Locating a target value of density among crystals of space group R-3m

This section describes a search among 11 crystals of space group R-3m for a density of 2.22 g/cm³ (tolerance 0.30 g/cm³). Candidates were calculated sequentially with PBEsol in the unnamed code. The table below lists the candidates together with their mean atomic mass, which is known in advance.

| candidate | mean atomic mass (u) |
|---|---|
| Al2As | 42.96 |
| Cs | 132.91 |
| Co7W6 | 116.58 |
| Se | 78.97 |
| NaHF2 | 15.50 |
| GaP | 50.35 |
| Sr | 87.62 |
| Nb2BiN | 102.20 |
| Be | 9.01 |
| NaTiO2 | 25.71 |
| Bi | 208.98 |

For crystals of space group R-3m, earlier calculations indicate that the density is mostly higher where the mean atomic mass is higher. This relation informed the order in which candidates were examined.

1. We began with Se, obtaining a density of 5.65 g/cm³.
2. As the result exceeds the target, we turned to NaTiO2, whose mean atomic mass is lower (25.71 u). The calculated value is 4.12 g/cm³.
3. This is too high, so a crystal with a lower mean atomic mass was chosen next: Be, with a mean atomic mass of 9.01 u. It gives 1.91 g/cm³.
4. From the last two results, a linear estimate gives a mean atomic mass of approximately 11.35 u. Among the candidates not yet calculated, NaHF2 (15.50 u) is nearest, and its value is 2.15 g/cm³.

Its value matches the target of 2.22 g/cm³ within the tolerance, so this is the crystal being looked for.